Target: transverse strain of CrPtS4 (P2/m) equal to −0.450 % (tolerance 0.050 %). Varied: strain along [001] under uniaxial stress. Method: rev-vdW-DF2, VASP 6.6.1. Calculations are available only at -1.5, -0.75, +0.75 and +1.5 %.

At −1.5 %, the first calculation yields 0.504 %. Value so far: too high. Physically, a crystal that is stretched in one direction usually shrinks across it. The search therefore moves to −0.75 %, with the result 0.246 %. A linear estimate based on the last two runs gives +1.27 %. The closest available setting is +1.5 %. It yields −0.484 %. The result matches −0.450 % within the tolerance. The search ends after three runs.

Each run is given below, in the sequence in which it was carried out.

| strain (%) | transverse strain (%) |
|---|---|
| −1.5 | 0.504 |
| −0.75 | 0.246 |
| 1.5 | −0.484 |